**Finding the share of B replaced by Al that gives GaBP2 (R3m) a chosen lattice parameter a**

For GaBP2 (R3m), the lattice parameter a is to reach 3.5859 Å, within 0.0200 Å. The share of B replaced by Al needed for this is found with PBE calculations in VASP. Values can be obtained at 0, 33.3, 66.7 and 100 %, but not in between.

The first run, at 100 %, gives 3.8939 Å. Too high a result at the end of the range leaves only one direction open. The first run gave such a result. The next run therefore uses 33.3 %. It yields 3.6616 Å. A linear estimate from the last two runs puts the target near 12 %. The closest available setting is 0 %, which gives 3.5451 Å. The search ends without a match. 0 % and 33.3 % are adjacent settings, and their results bracket 3.5859 Å. Neither is close enough. 0 % comes closest, at 3.5451 Å. Between the two, a straight line crosses 3.5859 Å at about 12 %.

All runs described above are collected in the following table. They appear in the order of calculation.

| share replaced (%) | a (Å) |
|---|---|
| 100 | 3.8939 |
| 33.3 | 3.6616 |
| 0 | 3.5451 |